# The band gap of crystals that contain gallium: a targeted search

Among 12 crystals that contain gallium, we seek one whose band gap equals 0.326 eV within 0.050 eV. The band gap is computed with HSE06@PBE in GPAW, for a single candidate per run. All structures come from a preceding relaxation carried out with r2SCAN+D3(BJ). We already know the mean atomic mass of all candidates, as listed here.

| candidate | mean atomic mass (u) |
|---|---|
| Ga2SeS (C2/m) | 63 |
| GaN5O14 (I-4) | 18 |
| GaInS2 (R3m) | 62 |
| Ga4Tl4Se7S (P3m1) | 105 |
| GaB3PN3 (P3m1) | 22 |
| GaInTe2 (P6_3mc) | 110 |
| GaIn3S4 (Pm) | 68 |
| Ga4TeSe2S (P3m1) | 75 |
| GaBPN (P-6m2) | 31 |
| GaIn3Se2S2 (P3m1) | 80 |
| GaIn5Se4S2 (Cm) | 85 |
| GaSe (P6_3mc) | 74 |

Among crystals that contain gallium, a higher mean atomic mass mostly goes with a smaller band gap, as earlier results show. We use this to choose which candidate to calculate. We begin with GaN5O14. Result: 3.930 eV. Too high. The next candidate should have a higher mean atomic mass, so we take Ga4Tl4Se7S, whose mean atomic mass is 105 u. Result: 0.292 eV. This value matches the target of 0.326 eV, so the crystal is the one sought, and we stop here.